## Identification of a crystal with a specified change in volume per atom among point defects in crystals that contain niobium

From a set of 10 point defects in crystals that contain niobium, a crystal with a change in volume per atom of 1.5 %, within 0.1 %, is to be found by successive SevenNet-l3i5+D3(BJ) calculations with SevenNet 0.13.0. Below, the candidates are given with the distance to the site's neighbours known from earlier calculations.

```json
[
  {"candidate": "KNbH3", "crystal structure": "R-3m", "defect": "Ti-doped, −1% biaxial strain in the (111) plane, cell of 35 atoms", "mean distance to neighbours (Å)": 2.1533},
  {"candidate": "TaNbO5", "crystal structure": "Amm2", "defect": "W-doped, +2.4% biaxial strain in the (001) plane, cell of 28 atoms", "mean distance to neighbours (Å)": 2.0060},
  {"candidate": "ScNbO4", "crystal structure": "P2/c", "defect": "12.5% V", "mean distance to neighbours (Å)": 1.9321},
  {"candidate": "Lu2TaNbO8", "crystal structure": "P2", "defect": "N-doped, cell of 24 atoms", "mean distance to neighbours (Å)": 1.9708},
  {"candidate": "Ba2ScNbO6", "crystal structure": "Fm-3m", "defect": "Hf-doped, cell of 40 atoms", "mean distance to neighbours (Å)": 2.0806},
  {"candidate": "NbCoSn", "crystal structure": "I-4m2", "defect": "Pt-doped, −1.5% biaxial strain in the (001) plane, cell of 24 atoms", "mean distance to neighbours (Å)": 2.6492},
  {"candidate": "Li2TaNbO6", "crystal structure": "R3", "defect": "Zn-doped, cell of 40 atoms", "mean distance to neighbours (Å)": 2.1765},
  {"candidate": "Mg3Nb6O11", "crystal structure": "P-3m1", "defect": "Ti-doped, cell of 40 atoms", "mean distance to neighbours (Å)": 2.0623},
  {"candidate": "NaNbO3", "crystal structure": "R3c", "defect": "F-doped, cell of 30 atoms", "mean distance to neighbours (Å)": 2.2665},
  {"candidate": "K2TaNbO6", "crystal structure": "P4/mmm", "defect": "Mo-doped, cell of 40 atoms", "mean distance to neighbours (Å)": 2.0057}
]
```

Candidates are selected on the basis that, for point defects in crystals that contain niobium, earlier results mostly link a larger distance to the site's neighbours with a larger change in volume per atom.

A value of 0.5 % is obtained for N-doped Lu2TaNbO8, the first candidate. A larger distance to the site's neighbours is sought next because the value is too low, and Zn-doped Li2TaNbO6, with a distance to the site's neighbours of 2.1765 Å, gives 1.2 %. Taking a straight line through the preceding two results, a distance to the site's neighbours near 2.2647 Å is predicted. Among the remaining crystals, F-doped NaNbO3 (2.2665 Å) is nearest and yields -0.5 %. The value obtained for F-doped NaNbO3 does not follow the expected trend, suggesting that factors other than distance to the site's neighbours play a role. Further candidates are calculated. As the result is too low, Pt-doped NbCoSn is calculated next, its distance to the site's neighbours of 2.6492 Å being larger. It yields 1.5 %. This result is within the tolerance, so this crystal was identified as the one sought.